r2SCAN calculations in VASP 6.6.1, one candidate at a time, are used to find which of 11 films that contain gallium reaches an ionisation energy of 5.299 eV within 0.040 eV.

The band gap of each candidate is known from earlier calculations, as listed below.

| candidate | crystal structure | film | band gap (eV) |
|---|---|---|---|
| Ga2InAsP2(010) | Cm | 8.0 Å | 1.5 |
| GaIn2SbAs2(010) | Cm | 6.4 Å | 0.6 |
| Ga4BSb2As3(11-20) | R3m | 8.0 Å | 0.8 |
| GaIn4Sb3As2(010) | Cm | 8.9 Å | 1.1 |
| GaInS3(100) | C2/m | 8.0 Å | 2.0 |
| GaIn3Sb2As2(010) | Cm | 8.8 Å | 1.1 |
| GaIn5N6(10-10) | P31m | 5.2 Å | 0.5 |
| GaAgSe2(110) | I-42d | 6.3 Å | 1.9 |
| Ga3As2P(100) | I-4m2 | 8.0 Å | 1.3 |
| Ga2InSb3(010) | Imm2 | 20.2 Å | 0.7 |
| AlGaInAs3(010) | Imm2 | 10.3 Å | 1.1 |

Earlier results for films that contain gallium show that a larger band gap mostly goes with a higher ionisation energy, which guides the choice. The first candidate, GaIn4Sb3As2(010), gives 4.886 eV. This is too low, so a crystal with a larger band gap follows: Ga2InAsP2(010) (1.5 eV), giving 5.436 eV. The linear estimate is a band gap of about 1.4 eV. Ga3As2P(100), whose band gap is 1.3 eV, comes nearest and gives 5.301 eV. With this result, the crystal matching 5.299 eV is found.